Matching a target minimum direct gap within a set of crystals of three elements

This search asks which of 13 crystals of three elements reaches a minimum direct gap of 1.3 eV, within 0.1 eV. The minimum direct gap is computed for a single candidate at each step, with LAK in VASP. The crystal structures were relaxed beforehand with PBEsol. The table below gives the known mean atomic mass of each candidate.

```
candidate          mean atomic mass (u)
YAlO3 (R32)                        32.8
In5CuSe8 (P-42m)                   90.7
Ca5S4O (I4/mmm)                    34.5
AlBAs2 (P-4m2)                     46.9
Zn4Se3O (R3m)                      64.3
Ge2SnS3 (P3m1)                     60.0
MnCO3 (R-3c)                       23.0
CuScO2 (R-3m)                      35.1
Ti2Pb3O7 (I4/mmm)                  69.1
ReTeS (F-43m)                     115.3
LiCoO2 (R-3m)                      24.5
LiBiO3 (R3c)                       52.8
KCuO (I4/mmm)                      39.5
```

We let earlier results for crystals of three elements guide the choice. In those, the ones with a higher mean atomic mass mostly have a smaller minimum direct gap. We start with KCuO, whose minimum direct gap comes out as 1.9 eV. Too high. We move to LiBiO3, whose mean atomic mass is higher at 52.8 u, and get 1.3 eV. This crystal is the one we were looking for, and the search stops here.